Target: a minimum direct gap of 1.72 eV for MgSnSeS (single layer), within 0.01 eV. Setting: biaxial strain in its plane. Method: PBEsol in VASP. The available settings are limited to 0, +0.75, +1.5 and +2.25 %.

Run one is at +2.25 % and comes out at 1.51 eV. Run one used an extreme setting, and its value was too low. That leaves settings on one side only, and +1.5 % comes next, giving 1.58 eV. A linear estimate from the last two runs points to about 0.00 %. The closest setting we can use is 0 %, and it gives 1.72 eV. That is within tolerance of the target, so the search stops here after three runs.